At which share of Mg replaced by Al does the mean nearest-neighbour distance of Mg (hcp) reach 2.9681 Å, within 0.0200 Å? We answer this with calculations using EAM in LAMMPS. The available settings are 0, 37.5, 87.5 and 100 %. Values between them cannot be run.

At 87.5 %, the first run gives 2.8481 Å. This is too low. One run does not show which direction to go, so a second run is made at 37.5 %. It gives 2.9685 Å.

This is within the tolerance, so the search ends. An interpolation between the runs places exactly 2.9681 Å at about 37.7 %.